Crystals of space group R-3m screened for a target elastic constant C12

Which of 11 crystals of space group R-3m has an elastic constant C12 of 95 GPa, to within 3 GPa? Candidates are calculated one after another with PET-OMAD-S in UPET.

Previous calculations give the following values of the mean nearest-neighbour distance for the candidates.

```
candidate,mean nearest-neighbour distance (Å)
CaPb3Se2S2,2.9495
Ag2Bi,2.8910
Zn3In2,2.6762
Hf2AlC,2.4337
LiBiSe2,2.8259
KLaTe2,3.2833
LiMoS2,2.4588
Zn4GaCdOs2,2.6087
CaZrBi2,3.0306
MgAg,2.8710
Hf2AsC,2.4181
```

Previous results for crystals of space group R-3m suggest that the elastic constant C12 is mostly lower when the mean nearest-neighbour distance is larger, and the candidates are chosen accordingly.

Calculated first, LiBiSe2 gives an elastic constant C12 of 25 GPa. This lies below the target. With its smaller mean nearest-neighbour distance of 2.4181 Å, Hf2AsC is calculated next and gives 94 GPa. The deviation from the target is within the tolerance, which identifies this crystal as the one sought.